The question is which share of In replaced by Al brings the Poisson's ratio of ScIn3O6 (R3) to 0.327, within 0.003. Calculations with SevenNet-l3i5 in SevenNet answer it. The set of possible settings is limited to 0, 33.3, 66.7 and 100 %.

The search starts at 33.3 %. The result is 0.315. That is too low. The direction is not yet clear, so a second run follows at 66.7 %. It gives 0.275. Wrong direction. The next setting, 0 %, lies on the other side. It yields 0.326. This meets the target of 0.327 within the tolerance. The search stops after three runs.

For reference, each run from the steps above is listed here in sequence.

```
share replaced (%),Poisson's ratio
33.3,0.315
66.7,0.275
0,0.326
```